The task was to find the strain along [1-100] under uniaxial stress at which the mean nearest-neighbour distance of Ta3AlC2 (P6_3/mmc) reached 2.3101 Å, within 0.0002 Å. This was determined with PBE calculations in VASP. Runs were possible only at -2, -1, 0, +1 and +2 %.

The starting point was +1 %. The result was 2.3106 Å. The last result was too high. The next setting, −1 %, was chosen on the side indicated by the fact that stretching a crystal usually moves its atoms apart. It gave 2.3025 Å.

The runs at −1 % and +1 % fell on either side of the target. The intermediate setting 0 % gave 2.3100 Å. The search ended at 0 %, where 2.3100 Å met the target. It required three runs in all.